Looking through crystals of two elements for a given band gap

Using HSE03 in the unnamed code, we calculate the band gap of 9 crystals of two elements one by one until a value of 2.84 eV, within 0.20 eV, is found. The geometries entering these calculations come from an earlier relaxation with LDA.

The mean atomic mass of each candidate is already known and is listed in the table below.

| candidate | structure | mean atomic mass (u) |
|---|---|---|
| In2O3 | R-3c | 55.53 |
| SnTe2 | Fd-3m | 124.64 |
| PtTe2 | Fd-3m | 150.09 |
| Ga2O3 | R-3c | 37.49 |
| Ti2O3 | R-3c | 28.75 |
| Sc2O3 | R-3c | 27.58 |
| Si3Sn | P-4m2 | 50.74 |
| SiGe | wurtzite | 50.36 |
| SiC | wurtzite | 20.05 |

We know from earlier results that, within crystals of two elements, a higher mean atomic mass usually comes with a smaller band gap, and we let this guide the choice.

The search opens with SiGe, which gives 0.78 eV. Since the value is too low, we choose SiC, which has a lower mean atomic mass of 20.05 u. The calculation yields 2.95 eV. Since the result falls within the tolerance, the search ends with this crystal.